The aim of this part of the work was to locate the biaxial strain in the (001) plane for which the density of ZnSe (P4/nmm) equals 5.46 g/cm³ within a tolerance of 0.01 g/cm³. The calculations were carried out with PET-MAD-S 1.6+D3(BJ) in UPET 0.3.1. Since runs are possible only at -3, -1.5, 0, +1.5 and +3 %, the answer is restricted to these values.

An initial calculation at +1.5 % yields 5.39 g/cm³.

It is known that stretching a crystal usually lowers its density. As the current result was too low, this pointed to −1.5 % as the next setting, and the run there gave 5.46 g/cm³. This is close enough to the target of 5.46 g/cm³ to fall within the tolerance, which ended the search.